### Matching a wanted maximum lasting d-shell moment within crystals of space group P3m1 that contain nitrogen

The task is to pick out, from 11 crystals of space group P3m1 that contain nitrogen, one with a maximum lasting d-shell moment of 0.12 μB within 0.01 μB. The candidates are calculated singly with PBEsol+DMFT in w2dynamics. Before these calculations, we relaxed all structures with r2SCAN. DMFT describes the paramagnet at 600 K.

The table below collects the maximum instantaneous d-shell moment of each candidate, taken from earlier calculations.

| candidate | max. instantaneous moment of a d shell (μB) |
|---|---|
| Ta2Nb2CN | 1.690 |
| Nb2W2CN3 | 1.650 |
| YNbN2 | 1.595 |
| ZrMo3CN3 | 1.713 |
| Nb2Mo2CN3 | 1.685 |
| Ta2V2CN | 1.854 |
| Nb2V2CN3 | 1.725 |
| Ta2Nb2CN3 | 1.643 |
| ZrHf2VN4 | 1.804 |
| Ta2WMoN4 | 1.651 |
| HfCuN2 | 0.421 |

Earlier results for crystals of space group P3m1 that contain nitrogen show that those with a larger maximum instantaneous d-shell moment mostly have a larger maximum lasting d-shell moment. We use this to guide the choice.

Starting with HfCuN2, we get a maximum lasting d-shell moment of 0.02 μB. To bring the value up to the target, we chose a crystal with a larger maximum instantaneous d-shell moment, namely YNbN2 at 1.595 μB. The result is 0.07 μB. Since we fell short, the next candidate is Nb2V2CN3, whose maximum instantaneous d-shell moment is larger at 1.725 μB. It comes out at 0.23 μB. Going by a linear estimate from the last two results, the target lies at a maximum instantaneous d-shell moment of about 1.636 μB. The best match left is Ta2Nb2CN3 at 1.643 μB, giving 0.12 μB. With that, we have found the crystal we wanted, and no further candidates need checking.